A crystal with a chosen Debye temperature among crystals of the CsCl type

The task is to find, among 13 crystals of the CsCl type, a crystal whose Debye temperature is 322 K within 20 K. Calculations with MACE-MPA-0 in MACE 0.3.16 treat one candidate after another.

The table lists the volume per atom of every candidate, taken from earlier calculations.

| candidate | volume per atom (Å³) |
|---|---|
| TaW | 17.09 |
| AlPd | 14.35 |
| AlIr | 13.63 |
| YAg | 24.38 |
| YCu | 21.35 |
| GaIr | 14.21 |
| FeSi | 10.17 |
| AlFe | 11.67 |
| LiPb | 22.85 |
| YAu | 23.50 |
| LuAu | 22.02 |
| HfPt | 18.53 |
| GaCo | 11.97 |

For crystals of the CsCl type, previous calculations show a trend: as the volume per atom rises, the Debye temperature mostly falls. A larger volume per atom therefore suggests a lower Debye temperature.

1. Starting with YCu, we obtain a Debye temperature of 289 K.
2. Since the value falls short of the target, TaW follows, with a smaller volume per atom of 17.09 Å³. It yields 300 K.
3. Too low. The next candidate should have a smaller volume per atom, so we take AlPd (14.35 Å³). Its result is 319 K.

AlPd reaches 319 K, which meets the target of 322 K. This took three runs in total.